In this example we wanted to know at which biaxial strain in the (0001) plane the mean nearest-neighbour distance of CdPbSeS (R3m) reached 2.8014 Å, within 0.0010 Å. We answered this with PBEsol calculations in GPAW. We restricted ourselves to -0.8, 0, +0.8 and +1.6 %, because no calculations could be carried out at any other setting.

We began with a run at 0 %, which gave 2.8087 Å. At this point the value was too high. We knew that stretching a crystal usually moves its atoms apart, so we chose -0.8 % as the next setting, on the side that this pointed to. It gave 2.8008 Å. This was within the tolerance, so the search stopped here.